Searching crystals of three elements for a given volume per atom

I wanted one of 15 crystals of three elements with a volume per atom of 46.06 Å³, within 0.70 Å³. The candidates were calculated one by one with PBE+SOC in the unnamed code.

The table lists the mean atomic mass of each candidate, which was known beforehand:

| candidate | structure | mean atomic mass (u) |
|---|---|---|
| TaMo2N3 | P-6m2 | 69.15 |
| TiPtSi | half-Heusler | 90.34 |
| TiNiSi | half-Heusler | 44.88 |
| TiSiC2 | P6_3mc | 24.99 |
| Y6MgAg | P-6m2 | 83.20 |
| In2Ge2O7 | Fd-3m | 44.26 |
| CsNaTe | P4/nmm | 94.50 |
| Si2GeO6 | C2 | 24.98 |
| In2Sn2O7 | Fd-3m | 52.64 |
| NaCuTe | P4/nmm | 71.38 |
| ZrSiC2 | P6_3mc | 35.83 |
| Y6ZnAg | P-6m2 | 88.34 |
| NaAgTe | P4/nmm | 86.15 |
| GeSn3C2 | P3m1 | 75.46 |
| Cd2SeS | P3m1 | 83.96 |

The earlier results for crystals of three elements point to a trend: a higher mean atomic mass mostly goes along with a larger volume per atom. That's what guides the choice here.

The first calculation is for GeSn3C2. It gives 20.41 Å³.

Too low means going to a higher mean atomic mass. For CsNaTe (mean atomic mass 94.50 u) the result is 45.75 Å³.

This one meets the target of 46.06 Å³, so the search ends here after two runs.